Calculations with PET-MAD-S 1.6 in UPET 0.3.1 show at which share of P replaced by As the longitudinal speed of sound of GaP (zinc blende) comes to 5.500 km/s, within 0.060 km/s. We can compute results at 0, 25, 50, 75 and 100 %, and at no other setting.

A first run at 50 % gives 5.213 km/s. The result falls short of the target. We need a second point to find the direction. At 75 % we get 4.941 km/s. A straight line through the last two runs reaches the target at about 24 %. The nearest available setting is 25 %. It gives 5.525 km/s. The run at 25 % gives 5.525 km/s, close enough to 5.500 km/s. In total, three runs were needed.

The following table gives every run, in the order of calculation.

```
share replaced (%),longitudinal speed of sound (km/s)
50,5.213
75,4.941
25,5.525
```